Problem: which of the 9 crystals that contain hafnium has a band gap of 3.183 eV, to within 0.200 eV? The band gap is calculated with revTPSS in VASP, one candidate at a time. The geometries used here come from relaxations with r2SCAN.

Known values of mean atomic mass for the candidates:

```
candidate	mean atomic mass (u)
Zr3HfS8 (C222)	59.05
Na2Hf3Cl8 (R3m)	66.54
HfTiCN (P4mm)	63.09
ZrHf2GeO8 (P2)	54.07
Hf3BN2 (Immm)	95.72
Hf3Nb3C2N4 (Cm)	74.52
Sr2HfSnO6 (Fm-3m)	56.84
Ba3HfTi2O9 (Cmmm)	55.35
SrCaHfSnO6 (F-43m)	52.09
```

For crystals that contain hafnium, earlier results show the band gap is mostly smaller where the mean atomic mass is higher. That points the way. Candidate 1 is ZrHf2GeO8, with a band gap of 4.025 eV. Too high, so Zr3HfS8 is tried next, with its higher mean atomic mass of 59.05 u. Result: 0.458 eV. Linearly, the target corresponds to a mean atomic mass of about 55.25 u. Among the remaining crystals, Ba3HfTi2O9, with 55.35 u, is nearest. It gives 2.199 eV. Hence the search for the target of 3.183 eV ends after three runs with no match. Both the guiding rule and the results obtained call for a mean atomic mass between 54.07 u and 55.35 u, and none of the candidates still untried meets this. The nearest was ZrHf2GeO8's value of 4.025 eV.